For PbTe (rock salt), the thickness of a film with (110) faces is sought at which the band gap comes to 0.921 eV, with a tolerance of 0.020 eV. The runs are RPBE calculations performed in GPAW 26.7.0. The crystal structures used here had previously been relaxed with LDA. The set of settings at which runs are possible is limited to 4.5, 9, 13.5 and 18.1 Å.

The initial run is made at 13.5 Å and yields 0.810 eV. The first result lies below the target, but the direction in which to proceed cannot be inferred from one run. At 18.1 Å, the value is 0.761 eV. Since the last step went the wrong way, the setting is moved to the opposite side, to 9 Å, where the value is 0.928 eV. This run satisfies the target of 0.921 eV: 9 Å gives 0.928 eV. The search required three runs.